### Selecting among crystals of space group Cm by band gap

One candidate at a time, PBEsol calculations in SIESTA 5.4.2 give the band gap of 14 crystals of space group Cm, until one reaches 0.65 eV within 0.10 eV. A prior relaxation with PBE provided the crystal structures for these calculations.

The mean atomic mass of each candidate is already known and is listed below.

| candidate | mean atomic mass (u) |
|---|---|
| Nb3CoNi7 | 68 |
| NaLiTiCoO4 | 25 |
| AlGa3O6 | 33 |
| Ge2TeS | 76 |
| Al2CuPt | 78 |
| GaInP2 | 62 |
| TaNbO5 | 51 |
| In2SiGeO7 | 40 |
| Sc2AlGa3N6 | 34 |
| TiTaSiGe | 82 |
| Ga2SiGeO7 | 32 |
| Al2SiGeO7 | 24 |
| Sc2TiSiO7 | 25 |
| La4S5O | 73 |

Earlier results for crystals of space group Cm show that those with a higher mean atomic mass mostly have a smaller band gap. The search uses this to choose the next candidate.

The first candidate is Sc2TiSiO7, with a band gap of 3.95 eV. The result lies above the target. Next is TiTaSiGe, whose mean atomic mass of 82 u is higher, and the calculation gives 0.00 eV. Linear estimate from the last two results: a mean atomic mass of about 73 u. Nearest candidate left: La4S5O, with 73 u, giving 2.02 eV. The last two results define a straight line that meets the target at a mean atomic mass of about 79 u. The nearest remaining candidate, Al2CuPt at 78 u, yields 0.00 eV. Drawing a straight line through the last two results places the target near a mean atomic mass of 76 u. Next is Ge2TeS (76 u), which gives 0.66 eV. The value meets the target 0.65 eV within the tolerance, so this crystal is the result of the search.